**Picking a crystal from the crystals of space group P3m1 by its minimum direct gap**

Goal: among 9 crystals of space group P3m1, one with a minimum direct gap of 0.482 eV, within 0.090 eV. I run HSE03 in VASP 6.6.1 on the candidates one after the other. The crystal structures had been relaxed with r2SCAN before these calculations.

The table below gives the mean atomic mass of each candidate, which I already had.

| candidate | mean atomic mass (u) |
|---|---|
| Ga3InP4 | 56 |
| GeC | 42 |
| AlGaInP3 | 51 |
| Al6As5P | 47 |
| Ga3InAs4 | 78 |
| Ga3InN4 | 48 |
| GeSnC4 | 40 |
| Ga3SbAs2 | 80 |
| Ga3InSb4 | 101 |

From what I have seen before for crystals of space group P3m1, the minimum direct gap tends to fall as the mean atomic mass rises. I pick candidates on that basis.

1. First run: Ga3InSb4, with a minimum direct gap of 0.159 eV.
2. The result is below the target, so I picked Ga3InAs4, with a lower mean atomic mass of 78 u. Result: 0.558 eV.

Close enough to 0.482 eV. This is the one.